### Finding the share of N replaced by C that gives HfTiN2 (P-3m1) a target density of states near the Fermi level

You vary the share of N replaced by C for HfTiN2 (P-3m1) until its density of states near the Fermi level comes to 0.327 states/eV per atom within 0.004 states/eV per atom. The calculations run in VASP 6.6.1 with LAK. A separate r2SCAN relaxation fixed the crystal structures before this step. Only the settings 0, 5.56, 12.5 and 25 % are available for runs.

At 12.5 %, the first calculation yields 0.288 states/eV per atom. This lies too low. To learn which way the value moves, a second run at 25 % follows, giving 0.268 states/eV per atom. Wrong direction: the next run, at 5.56 %, lies on the other side and gives 0.325 states/eV per atom. The value is within the tolerance, and the search ends after three runs.